## Search for the biaxial strain in the (0001) plane at which MoSeS (P-6m2) reaches a target minimum direct gap

Which biaxial strain in the (0001) plane gives MoSeS (P-6m2) a minimum direct gap of 0.62 eV, within 0.02 eV? This is determined with PBE in FLEUR. The crystal structures had been relaxed with PBE+D3(BJ) before these calculations. The available settings are limited to -2, -1, 0, +1 and +2 %.

A first run at +1 % yields 0.74 eV.

This is too high, and one run does not show which way to go. A second run at +2 % gives 0.63 eV. This meets the target within the tolerance. The search ends after two runs.